CsCdCl3 (cubic perovskite): setting the minimum direct gap by changing the biaxial strain in the (001) plane

The target is a minimum direct gap of 3.23 eV for CsCdCl3 (cubic perovskite), with a tolerance of 0.02 eV. The biaxial strain in the (001) plane is varied, and each setting is calculated with r2SCAN+D3(BJ) in VASP 6.6.1. Only the values -3, -1.5, 0, +1.5 and +3 % can be sampled in the calculations.

We start at 0 %. The result is 3.04 eV. The result is below the target. A single run cannot show the direction, so the next run is at −3 %. It gives 3.22 eV. This meets the target of 3.23 eV within the tolerance. The search ends.